For TiS2 (R-3m), we search for the pressure that yields a density of 3.08 g/cm³ within 0.02 g/cm³, running BEEF-vdW calculations in VASP 6.6.1. We restrict the runs to 0, 1, 2, 3 and 4 GPa, and no intermediate settings are computed.

We begin at 1 GPa and obtain 2.93 g/cm³.

The search now has a value that is too low. Because pressure raises the density, it turns to 3 GPa, and this run produces 3.09 g/cm³. The value now falls within the tolerance, which ends the search after two runs.